Among 12 crystals that contain nitrogen, one with a minimum direct gap of 2.210 eV, within 0.100 eV, is wanted. The calculations are done with HSE06@PBE in GPAW, candidate by candidate. Note the two steps: the structures were relaxed with PBE, and the properties were calculated afterwards with a different method. We already have the mean atomic mass for all candidates, as listed below.

```
candidate,mean atomic mass (u)
Ga2BAsN4 (Pm),35.15
Zr5SiN8 (R-3m),42.59
ZrZn4Si2GeN8 (P1),37.10
Si3Ge3N8 (R3),29.59
YAlGa2N4 (Pm),38.92
InAlN2 (I4_1/amd),42.45
Ga3P2N (Cc),47.52
AlGa2In2N5 (C222_1),46.61
Hf5GeN8 (I-4),76.94
YAlInN3 (Imm2),45.45
Si2GeN4 (I-42d),26.40
Ge3Sn3N8 (P-6),49.01
```

Among crystals that contain nitrogen, earlier results suggest that the minimum direct gap is mostly smaller when the mean atomic mass is higher. The search makes use of this trend.

The first candidate is Si3Ge3N8, with a minimum direct gap of 4.430 eV. Since the result is above the target, we look for a higher mean atomic mass. Ge3Sn3N8, at 49.01 u, gives 1.739 eV. The linear estimate from the last two results is a mean atomic mass of about 45.61 u. The closest remaining candidate is YAlInN3, with 45.45 u, and it yields 2.253 eV. With a result this close to 2.210 eV, this crystal is the answer, found after three runs.